**On the biaxial strain in the (100) plane required for a chosen strain normal to the plane in PdRuGe2 (Pmn2_1)**

At which biaxial strain in the (100) plane does the strain normal to the plane of PdRuGe2 (Pmn2_1) reach -1.664 %, within 0.200 %? Calculations with RPBE in GPAW are used to find out. Calculations are available only at -1.5, -0.75, +0.75 and +1.5 %.

The first run, at -1.5 %, gives 1.754 %.

The current result is too high, and a crystal that is stretched in a plane usually gets thinner across it. This points to +0.75 % as the next setting. The run there gives -0.778 %.

By a linear estimate from the two most recent runs, the target lies at about +1.54 %. At +1.5 %, the nearest available setting, the result is -1.529 %.

This meets the tolerance. The search is complete.